Which of 9 crystals that contain aluminium has a band gap of 7.747 eV, within 0.100 eV? The band gap is determined for one candidate at a time with GPAW using HSE06@PBE. The structures had been optimised beforehand with PBE+D3(BJ), a different method from that of the present calculations. Listed below is the known mean atomic mass of each candidate crystal.

```
candidate     structure  mean atomic mass (u)
Al2GaInTeSe3         Cm                    75
Al2GaSe2S            Cm                    52
Al2AsNO8           P222                    23
AlB3PN3            Pmm2                    17
AlHO2            Pmn2_1                    15
Al4PN3            P-6m2                    23
AlAuSe2          Pmn2_1                    95
AlB3P4             Imm2                    23
Al8Te2Se5S         P3m1                    56
```

Earlier results for crystals that contain aluminium point to a common trend: where the mean atomic mass is higher, the band gap is mostly smaller. This relation guided the choice of candidates. Al4PN3 is taken as the first candidate and yields 1.939 eV. Too low a result leads next to AlHO2, whose mean atomic mass of 15 u is lower, and the calculation gives 7.817 eV. As this result meets the target within the tolerance, this crystal is the one being looked for, and the search was complete after two runs.